Calculations with SevenNet-0 in SevenNet are used to find which of 10 crystals that contain indium has a bulk modulus of 174.6 GPa to within 6.0 GPa, treating one candidate at a time. For each candidate, the formation energy has already been calculated. The values are as follows.

\begin{tabular}{lrr}
\hline
candidate & structure & formation energy (eV/atom) \\
\hline
YAl2InN4 & C2/m & -0.86 \\
In2Au & antifluorite & -0.25 \\
GaIn3Sb4 & Pm-3m & 0.01 \\
Lu3InO6 & Pm & -3.10 \\
InCu4Pd & F-43m & -0.09 \\
AlGa9In2N12 & Cm & -0.47 \\
Al2GaInO6 & R32 & -2.30 \\
In2TeS & R-3m & -0.34 \\
ZnInNiSn & P3m1 & -0.17 \\
Mg2Al3InO8 & Cm & -2.64 \\
\hline
\end{tabular}

The choice of the next candidate is guided by earlier results for crystals that contain indium, in which a higher formation energy is mostly accompanied by a lower bulk modulus.

Beginning with YAl2InN4, the calculation yields a bulk modulus of 192.1 GPa. Since the value exceeds the target, the next candidate should have a higher formation energy. The calculation for AlGa9In2N12, whose formation energy is -0.47 eV/atom, gives 170.8 GPa. The result matches the target of 174.6 GPa within the tolerance, so this crystal is the one sought, found after two runs.